Films with (110) faces: selection by minimum direct gap

Which of 15 films with (110) faces has a minimum direct gap of 0.6 eV, within 0.1 eV? Candidates are run in turn with LDA in VASP. Starting point: mean nearest-neighbour distance per candidate, from earlier calculations.

```
candidate,crystal structure,film,mean nearest-neighbour distance (Å)
IrSbS(110),Pmn2_1,12.1 Å,2.397
ZnSnSb2(110),I-42d,4.4 Å,2.626
SrO(110),rock salt,7.2 Å,2.354
Mg3ZnS4(110),P4/mmm,5.1 Å,2.462
InAs(110),zinc blende,4.3 Å,2.564
LiSi2N3(110),Cmc2_1,13.7 Å,1.741
ZnTe(110),zinc blende,4.2 Å,2.531
CdO(110),zinc blende,3.5 Å,2.065
BaS(110),rock salt,17.8 Å,3.068
ZnSe(110),zinc blende,11.8 Å,2.381
MgZnO2(110),P4/mmm,10.5 Å,2.088
BeSe(110),zinc blende,5.4 Å,2.154
PbSe(110),rock salt,17.4 Å,2.880
InSb(110),zinc blende,11.4 Å,2.787
GaN(110),zinc blende,7.9 Å,1.884
```

The choice of candidates follows a trend seen earlier for films with (110) faces. Where the mean nearest-neighbour distance is larger, the minimum direct gap is mostly smaller.

BeSe(110) is calculated first and gives 2.1 eV.

Too high. Moving to a larger mean nearest-neighbour distance, InSb(110) (2.787 Å) is calculated and yields 0.6 eV.

This crystal meets the target, and no further candidates need to be checked.